# Tuning the lattice parameter c of Cs2CdSeSO6 (R3m) by pressure

To find the pressure at which the lattice parameter c of Cs2CdSeSO6 (R3m) comes to 20.544 Å within 0.050 Å, we ran LAK calculations in VASP 6.6.1. Only the settings 0, 1.5, 3 and 4.5 GPa were available for the runs.

At 0 GPa, the first calculation gave 20.957 Å.

Because pressure usually shortens the lattice parameters and the last result was too high, the next setting followed directly: 3 GPa. Its run gave 20.260 Å.

A straight line through the last two runs reached the target at about 1.8 GPa. The nearest available setting was 1.5 GPa, which gave 20.546 Å.

That result met the target of 20.544 Å, and no further runs were made.